SevenNet-l3i5+D3(BJ) calculations in SevenNet locate the biaxial strain in the (001) plane that gives Zr2HfTiO8 (Pm) a mean nearest-neighbour distance of 1.953 Å, within 0.001 Å. The available runs cover -3, -1.5, 0, +1.5 and +3 % and no settings in between.

We start at -3 % and obtain 1.936 Å.

The current result is too low, and stretching a crystal usually moves its atoms apart. The search therefore tries -1.5 % next and obtains 1.939 Å.

We need to go further in the same direction and run 0 %, which returns 1.942 Å.

Progress is in the right direction but insufficient, so we push on to +3 %. This gives 1.952 Å.

This is close enough to 1.953 Å to meet the tolerance, so no further runs follow.